Our target is a density of 6.55 g/cm³ for Sn8Te7S (Pmmm), within 0.01 g/cm³. We vary the biaxial strain in the (100) plane and calculate each setting with PET-OMAD-S in UPET 0.3.1. Runs are available at -3, -2, -1 and 0 % and at no other setting, so the answer must be one of these.

The first run, at -2 %, gives 6.63 g/cm³. So far the result is too high. We know that stretching a crystal usually lowers its density. This points us to -1 %, and the run there gives 6.55 g/cm³. With this value inside the tolerance, the search is complete after two runs.